Finding the biaxial strain in the (100) plane that gives Mg2SiSnAs4 (I-4) the wanted band gap

Using PBEsol in VASP 6.6.1, I search for the biaxial strain in the (100) plane at which the band gap of Mg2SiSnAs4 (I-4) equals 0.984 eV, within 0.010 eV. For this question, I am limited to -2, -1, 0, +1 and +2 %.

I begin at 0 %, which gives 1.024 eV. The value is too high. With only one run I cannot tell in which direction to move, so I try -2 % next and obtain 1.086 eV.

If I draw a straight line through the last two results, it meets the target near +1.3 %. I run the closest available setting, +1 %, and obtain 0.981 eV. The result is close enough to the target, so I end the search after three runs.

The following table gives all of these runs in the order in which I made them.

```
strain (%),band gap (eV)
0,1.024
-2,1.086
1,0.981
```